**Screening crystals that contain fluorine by minimum direct gap**

Calculations with PBE0 in VASP 6.6.1 search 14 crystals that contain fluorine for a minimum direct gap of 5.33 eV, within 0.30 eV, one candidate at a time. All calculations start from structures that PBE had already relaxed.

The following table gives the known mean atomic mass of all candidates.

| candidate | mean atomic mass (u) |
|---|---|
| GaF3 (R-3c) | 32 |
| KAsF6 (R-3) | 29 |
| CsAuF2 (R-3m) | 92 |
| LaScF6 (P2/m) | 37 |
| PbBrF (P4/nmm) | 102 |
| LiCuBrF (R3m) | 42 |
| CsBiF6 (R-3) | 57 |
| RbScF4 (P4/mbm) | 34 |
| PbIF (P4/nmm) | 118 |
| YF3 (ReO3 type) | 36 |
| CsNbF6 (R-3) | 42 |
| NaAsF6 (R-3) | 26 |
| PbClF (P4/nmm) | 87 |
| LaLuF6 (P2/m) | 53 |

Earlier results indicate that, within crystals that contain fluorine, the minimum direct gap is mostly smaller where the mean atomic mass is higher. This trend guides the selection.

A calculation for KAsF6, the first candidate, yields 7.98 eV.

Since the value is too high, the search moves to CsBiF6, whose mean atomic mass is higher at 57 u. Its result is 5.72 eV.

That is too high, so the next candidate has a higher mean atomic mass: PbClF, at 87 u. It gives 5.28 eV.

This crystal fits the target of 5.33 eV, and the search concludes after three runs in total.